Among 13 crystals of space group C2/m, one with a mean nearest-neighbour distance of 1.58 Å within 0.03 Å is sought. r2SCAN+D3(BJ) calculations in the unnamed code treat one candidate at a time.

The candidates and their mean atomic masses, known in advance:

| candidate | mean atomic mass (u) |
|---|---|
| WSeS | 98 |
| CaCu2Sn2 | 81 |
| GaSe | 74 |
| ZrZnO3 | 41 |
| Al2GaAg3O6 | 45 |
| GaTe | 99 |
| MgP2O6 | 20 |
| ZnCdCl4 | 53 |
| GaS | 51 |
| ZrHfS4 | 66 |
| Zr3CN2 | 52 |
| Sb2S3 | 68 |
| Al2Ga2SiO8 | 27 |

Within crystals of space group C2/m, earlier data link a higher mean atomic mass with a larger mean nearest-neighbour distance in most cases. This guides the choice, and the rule is not applied beyond crystals of space group C2/m.

First candidate: Sb2S3, giving 2.48 Å.

The next candidate, Al2Ga2SiO8, has a lower mean atomic mass of 27 u and gives 1.77 Å.

The result exceeds the target. Next is MgP2O6, whose mean atomic mass is lower at 20 u, and it gives 1.58 Å.

This crystal is the one sought, and the search ends after three runs.